Which share of O replaced by S brings the density of ZnO (wurtzite) to 4.52 g/cm³, within 0.08 g/cm³? PET-MAD-S 1.6 calculations in UPET 0.3.1 are made at several settings to find out. The available settings are limited to 0, 12.5, 50, 75 and 100 %.

The first run, at 12.5 %, gives 5.49 g/cm³.
With the result too high and only one run so far, a second is made at 75 %: 4.47 g/cm³.
This lies within the tolerance of the target, so the search ends.
Interpolation between the results gives about 71.9 % for exactly 4.52 g/cm³.